Calculations with PBE in SIESTA 5.4.2 were used to find at which strain along [010] under uniaxial stress the band gap of Zn5Hg3S8 (Pm) came to 1.177 eV, within 0.004 eV. The crystal structures had been relaxed with LDA before these calculations. No runs were possible at settings other than 0, +1, +2 and +3 %.

The first calculation was done at 0 % and gave 1.117 eV. The value from the first run, made at the edge of the available settings, was too low. This left settings on one side only. +2 % came next and gave 1.177 eV. That value was close enough to 1.177 eV, and the search stopped there, having taken two runs.